### A target formation energy among crystals that contain molybdenum

Sought: a crystal among 11 crystals that contain molybdenum with a formation energy of 0.273 eV/atom, to within 0.040 eV/atom. Calculations use LDA in CP2K 2026.2, one candidate after another. Each candidate comes with a known mean atomic mass:

| candidate | mean atomic mass (u) |
|---|---|
| MoGe (WC type) | 84.29 |
| MoTeSe (Cm) | 100.84 |
| MoAsF (R3m) | 63.29 |
| TiMoTeSe2S (Pm) | 76.90 |
| Mo4SeS (P3m1) | 82.47 |
| TiMoSi4 (F222) | 42.69 |
| Mo2TeS3 (P-6m2) | 69.28 |
| ZrMoCN (P3m1) | 53.30 |
| MoSb (WC type) | 108.86 |
| AlMoB (Cmcm) | 44.58 |
| GaMoO4 (Cmmm) | 38.28 |

The choice rests on earlier results for crystals that contain molybdenum, in which a higher mean atomic mass mostly comes with a higher formation energy.

Calculated first, MoTeSe gives a formation energy of -0.424 eV/atom. The value falls short, so the next candidate has a higher mean atomic mass: MoSb (108.86 u), giving 0.288 eV/atom. This crystal is the one that was looked for, so the search ends here.